## Volume per atom of SiO2 (P3_121) as a function of biaxial strain in the (0001) plane

Target: volume per atom of SiO2 (P3_121) equal to 13.26 Å³ ± 0.05 Å³, varying the biaxial strain in the (0001) plane. Method: BKS, run in LAMMPS 22 Jul 2025. Runs can be performed at -2.4, -1.2, 0, +1.2 and +2.4 %, and at no other setting.

A first calculation at 0 % returns 12.72 Å³.
The current result is too low, and stretching a crystal usually gives it more volume. The search therefore moves to +1.2 %. Result: 12.98 Å³.
A straight line through the two most recent runs puts the target at roughly +2.5 %. The next run uses +2.4 %, the closest possible setting, and yields 13.25 Å³.
The result lies within the tolerance, so the search ends here.

A complete record of the runs, in the order carried out, is given below.

```
strain (%)  volume per atom (Å³)
0                          12.72
1.2                        12.98
2.4                        13.25
```